**Search among crystals that contain yttrium for a target mean nearest-neighbour distance**

Among 12 crystals that contain yttrium, a crystal is sought whose mean nearest-neighbour distance is 3.14 Å, within 0.05 Å. Each candidate is calculated in turn with PBEsol, using Quantum ESPRESSO 7.5. The table below gives the known mean atomic mass of every candidate.

| candidate | structure | mean atomic mass (u) |
|---|---|---|
| YAlGaBiO6 | R3 | 49.06 |
| YCuSO | Pmm2 | 50.13 |
| YNbO4 | P2_1/c | 40.97 |
| YScAl2N4 | Fmmm | 30.48 |
| Y2ScInN4 | R-3m | 49.20 |
| YHg | CsCl type | 144.75 |
| YIn2N3 | Immm | 60.09 |
| YAl4GaN6 | P3m1 | 29.22 |
| Y2Ti4AgAuO12 | Pm | 43.31 |
| YTlTe2 | R-3m | 137.12 |
| YGaO3 | R3c | 41.33 |
| LaYScAlO6 | R3 | 39.57 |

For crystals that contain yttrium, previous results indicate that the mean nearest-neighbour distance is mostly larger where the mean atomic mass is higher. Candidates are chosen accordingly.

Starting with YGaO3, the result is 2.00 Å. This is too low, so a crystal with a higher mean atomic mass is taken next: YHg, whose mean atomic mass is 144.75 u. It gives 3.17 Å. This crystal fulfils the requirement. No further candidates are examined.